**Candidates for a given band gap among crystals of space group Pmm2**

It is to be found which of 9 crystals of space group Pmm2 reaches a band gap of 1.853 eV to within 0.080 eV. For this, vdW-DF-cx calculations in SIESTA are run on one candidate at a time. Below, the candidates are listed together with their mean nearest-neighbour distance, known from earlier calculations.

| candidate | mean nearest-neighbour distance (Å) |
|---|---|
| ZrSnPb2O6 | 2.15 |
| BaSrTi2O6 | 2.09 |
| TiSnPb2O6 | 2.07 |
| HfSnPb2O6 | 2.15 |
| CdHgPBr | 2.56 |
| W3SnSe4S4 | 2.49 |
| CdAg5Sn2 | 2.93 |
| ZnCd3O4 | 2.14 |
| AlCu6Ge | 2.58 |

Earlier results for crystals of space group Pmm2 show that those with a larger mean nearest-neighbour distance mostly have a smaller band gap. This trend is used to guide the choice of candidates.

1. A first calculation was made for AlCu6Ge, giving 0.000 eV.
2. The value is too low. The search moves to a smaller mean nearest-neighbour distance. For TiSnPb2O6, with 2.07 Å, the result is 1.852 eV.

This crystal is therefore taken to be the one sought, and the search is concluded after two runs.